### Screening crystals that contain boron by quasiparticle mass enhancement

The task was to find, among 9 crystals that contain boron, one whose quasiparticle mass enhancement was 1.27 within 0.03. Candidates were calculated one at a time with PBEsol+DMFT in w2dynamics. All structures had first been relaxed with r2SCAN. The calculations assume a paramagnet at 600 K.

The table below lists the maximum lasting d-shell moment of each candidate from earlier calculations.

| candidate | structure | max. lasting moment of a d shell (μB) |
|---|---|---|
| NbB2 | P6/mmm | 0.07 |
| Cr4BC | I422 | 0.22 |
| Co2B | Fddd | 0.46 |
| CrB | Cmcm | 0.22 |
| MnWB4 | P2_1/m | 0.86 |
| NbB | Cmcm | 0.00 |
| MoB2 | R-3m | 0.08 |
| MnB2 | R-3m | 0.42 |
| NbB2 | I4_1/amd | 0.07 |

The choice was guided by earlier results for crystals that contain boron: a larger maximum lasting d-shell moment mostly went with a larger quasiparticle mass enhancement.

1. We started with Co2B, which gave 1.78.
2. To bring the value down, we picked NbB, with a smaller maximum lasting d-shell moment of 0.00 μB, and obtained 1.07.
3. Following a straight line through the last two points to a maximum lasting d-shell moment of about 0.13 μB, we chose MoB2 (0.08 μB). The result was 1.08.
4. To bring the value up, we picked Cr4BC, with a larger maximum lasting d-shell moment of 0.22 μB, and obtained 1.25.

With this result the crystal was identified, and the search was complete.